This memo sets out a search among 15 films that contain oxygen for an electron affinity of 2.449 eV within 0.100 eV, calculating one candidate at a time with HSEsol in VASP. Relaxed structures from PBEsol served as the starting point for these calculations.

Earlier calculations give the following values of band gap for the candidates.

```
candidate             crystal structure                     film  band gap (eV)
Gd2SeO2(0001)                         –  12 Å, Se at the surface           1.70
NaLi9O5(311)                          –  14 Å, Na at the surface           2.47
TaAlSeO3(001)                         –  10 Å, Se at the surface           1.89
BaZnSO(100)                        Cmcm                    9.8 Å           3.21
SnSO(001)                         P2_13                   11.5 Å           1.95
Mg2Si2SeO5(100)                       –  12 Å, Se at the surface           1.80
SiGeO4(100)                     P-42_1m                    4.3 Å           4.98
ZnO(10-10)                     wurtzite                   11.2 Å           2.42
Y6Sc3Al3S4O14(11-20)                  –    8 Å, S at the surface           4.43
WO3(11-20)                       P6/mmm                    8.6 Å           1.67
Lu2O3(0001)                       P-3m1                   11.4 Å           5.28
Sr2TiO4(001)                     I4/mmm                    6.3 Å           3.42
Sc2BiBrO4(101)                   P4/mmm                   10.8 Å           3.76
KBrO3(11-20)                        R3m                    8.9 Å           5.67
Al2CO(11-20)                        R3m                    9.7 Å           0.90
```

Past results for films that contain oxygen suggest that a larger band gap mostly means a smaller electron affinity, and this is used to guide the search.

The first calculation, for Gd2SeO2(0001), yields 5.333 eV. Being too high, this points towards a larger band gap. The candidate Y6Sc3Al3S4O14(11-20), with a band gap of 4.43 eV, gives 3.537 eV. Since the value is too high, the search moves to a larger band gap and takes Lu2O3(0001) (5.28 eV), which yields 2.444 eV. The result lies within tolerance of the target of 2.449 eV, so the search closes with this crystal.